**Finding a crystal with a chosen band gap among crystals of space group P2_1/c that contain phosphorus**

The search looks among 10 crystals of space group P2_1/c that contain phosphorus for one with a band gap of 0.84 eV, to within 0.20 eV. Candidates are calculated one after the other with PBEsol in GPAW.

Earlier calculations provide the formation energy for all candidates, shown in the table.

| candidate | formation energy (eV/atom) |
|---|---|
| AgP2 | -0.04 |
| LuPO4 | -2.97 |
| Sn2P2O7 | -1.92 |
| IrP2 | -0.79 |
| BiPO4 | -1.97 |
| Zn3P2O8 | -1.94 |
| SiP2O7 | -2.27 |
| CuP2 | -0.16 |
| MgAs2P2 | -0.22 |
| MgP4 | -0.33 |

In earlier results for crystals of space group P2_1/c that contain phosphorus, formation energy and band gap have mostly moved in opposite directions, a higher formation energy going with a smaller band gap. This helps decide which candidate to try. For the first candidate, MgP4, the result is 0.35 eV. That is too low, so a crystal with a lower formation energy comes next: IrP2, whose formation energy is -0.79 eV/atom. It gives 0.72 eV. The search ends with IrP2, whose value of 0.72 eV is close enough to 0.84 eV, after two runs.